**Finding a crystal with a chosen electronic permittivity among crystals that contain carbon**

We search 11 crystals that contain carbon for one with an electronic permittivity of 6.63, allowing 0.30 either way. Each candidate is calculated on its own, with r2SCAN in the unnamed code.

The table below lists the minimum direct gap for each candidate, taken from earlier calculations.

| candidate | minimum direct gap (eV) |
|---|---|
| KCdCO3F (P-6m2) | 2.68 |
| HfSi7C8 (Pm) | 2.27 |
| Si4GeC5 (I-4) | 2.44 |
| HfSiC2 (P6_3mc) | 1.39 |
| LiC (Immm) | 3.98 |
| BaMgC4 (Cmmm) | 2.66 |
| GeC (zinc blende) | 3.75 |
| Si7SnC8 (Pm) | 1.93 |
| CaMgC4 (Cmmm) | 2.98 |
| TiSiC2 (R3m) | 1.65 |
| CuAg2C3S3N3 (Cm) | 2.75 |

Here is a helpful pattern from earlier results: among crystals that contain carbon, the electronic permittivity mostly falls as the minimum direct gap rises. So we let the minimum direct gap guide our choice.

We begin with HfSi7C8, and the result is 7.73.

We are above the target, which points to a larger minimum direct gap. The next candidate is Si4GeC5, with a minimum direct gap of 2.44 eV, and it gives 6.75.

This is the one we were after, with the target of 6.63 met, and the search ends after two runs.